**Finding a crystal with a given change in volume per atom among point defects in crystals that contain sulfur**

Which crystal has a change in volume per atom of −4.0 %, within 0.2 %? There are 11 point defects in crystals that contain sulfur to choose from. We calculate the change in volume per atom for one at a time, with PBE+D3(BJ) in VASP. From earlier calculations, each candidate has a known distance to the site's neighbours. The table gives them.

| candidate | crystal structure | defect | mean distance to neighbours (Å) |
|---|---|---|---|
| PtSeS | P-3m1 | P-doped, cell of 24 atoms | 2.421 |
| TaNb3Se4S4 | P3m1 | 25% N | 2.084 |
| ZrSeS | P-6m2 | Sb-doped, cell of 24 atoms | 2.997 |
| HfSeS | P3m1 | 25% As | 2.737 |
| Ga2In6Se5S3 | P3m1 | 16.7% Pb | 2.829 |
| SnSeS | P3m1 | N-doped, cell of 24 atoms | 2.218 |
| TaMoTeS3 | P3m1 | Bi-doped, cell of 24 atoms | 2.693 |
| Ga4Te3S | P3m1 | P-doped, cell of 32 atoms | 2.415 |
| Mo2Se3S | P3m1 | W-doped, cell of 24 atoms | 2.525 |
| Sb6Te4Se3S2 | P1 | I-doped, cell of 30 atoms | 3.207 |
| Sn4SeS7 | Cm | Te-doped, cell of 24 atoms | 2.864 |

Among point defects in crystals that contain sulfur, a larger distance to the site's neighbours mostly goes with a larger change in volume per atom. This is known from earlier results, and it guides our choice.

For Bi-doped TaMoTeS3, the first candidate, we get 4.6 %. The result lies above the target. So we turn to TaNb3Se4S4 with 25% N, which has a smaller distance to the site's neighbours of 2.084 Å. Its value is −4.1 %. This crystal is the one we were looking for.